Determination of the thickness of a film with (110) faces yielding a specified minimum direct gap for CdTe (zinc blende)

For CdTe (zinc blende), the thickness of a film with (110) faces that brings the minimum direct gap to 1.506 eV within 0.030 eV was sought through calculations with PBEsol in Quantum ESPRESSO 7.5. Calculations can be performed only at the following settings: 4.6, 6.9, 9.1 and 11.4 Å.

At 4.6 Å, the first calculation yielded 1.960 eV. Since the first run, at the outermost setting, gave too high a value, only one direction was left open. Accordingly, 9.1 Å was examined next, and 1.413 eV was obtained.

The results at 4.6 Å and 9.1 Å bracket the target. At 6.9 Å, between them, 1.488 eV was obtained. As this falls within the tolerance, no further settings were examined.